EAM calculations with LAMMPS 22 Jul 2025 locate the pressure giving Co3Ni4Pd8Pt (R3m) a mean nearest-neighbour distance of 2.582 Å (tolerance 0.003 Å). The accessible settings are restricted to 0, 4, 8 and 16 GPa.

A first calculation at 0 GPa yields 2.603 Å.
With the value too high, the next step follows from physics: pressure usually brings the atoms closer together. Hence 4 GPa, giving 2.583 Å.
This satisfies the tolerance, and the search is complete after two runs.